## The Young's modulus across crystals of space group Pnma and the search for a chosen value

Which of 14 crystals of space group Pnma reaches a Young's modulus of 376.3 GPa, within 10.0 GPa? To answer this, the Young's modulus is calculated with PET-OMat-S in UPET 0.3.1, one candidate after another. The table below gives the volume per atom of the candidates, taken from earlier calculations.

```
candidate,volume per atom (Å³)
TaVIr,15.86
Al2Ru,14.13
CoReP,11.92
AgPSe,23.41
CrP,12.19
ZnAsS,22.70
CoPdAs,13.78
SrMgO2,13.64
MnCoB,9.08
LiNiP,12.43
ThNi,21.46
Li2S,14.44
HfTaSi,17.72
NiSi,12.12
```

The choice of candidates is guided by earlier results for crystals of space group Pnma, in which the Young's modulus is mostly lower where the volume per atom is larger.

1. For the first candidate, TaVIr, the result is 161.5 GPa.
2. The result is too low, so a candidate with a smaller volume per atom is needed, and MnCoB, at 9.08 Å³, gives 370.6 GPa.

This crystal thus meets the target of 376.3 GPa, which concludes the search.